Screening of crystals of space group Imm2 for a target volume per atom

Among 13 crystals of space group Imm2, one with a volume per atom of 12.1 Å³, within 0.6 Å³, was sought. The volume per atom was calculated for one candidate at a time with CP2K at the PBE level. The mean atomic mass, already known for each candidate, is listed in the following table.

<table>
<tr><th>candidate</th><th>mean atomic mass (u)</th></tr>
<tr><td>In3SbAsP</td><td>95.35</td></tr>
<tr><td>Al2GaSb2As</td><td>73.69</td></tr>
<tr><td>YScGaN3</td><td>40.93</td></tr>
<tr><td>CoNiRuSi6</td><td>43.02</td></tr>
<tr><td>SiGeSn</td><td>73.14</td></tr>
<tr><td>YNbO4</td><td>40.97</td></tr>
<tr><td>Ti3MoN2</td><td>44.59</td></tr>
<tr><td>Si7Ge3</td><td>41.45</td></tr>
<tr><td>GaIn2AsP2</td><td>72.71</td></tr>
<tr><td>WSi2C3</td><td>46.01</td></tr>
<tr><td>Mg3Se2S</td><td>43.82</td></tr>
<tr><td>Na2BiSbSeS3</td><td>68.98</td></tr>
<tr><td>Ga3As2P</td><td>65.00</td></tr>
</table>

Among crystals of space group Imm2, a higher mean atomic mass has mostly been found together with a larger volume per atom in earlier results. The choice of the next candidate is guided by this.

For Si7Ge3, calculated first, the result was 21.4 Å³.

The value exceeds the target. Accordingly, YScGaN3, whose mean atomic mass is lower at 40.93 u, was calculated next and yielded 12.2 Å³.

The target of 12.1 Å³ is thus met within the tolerance, and the search is concluded after two runs.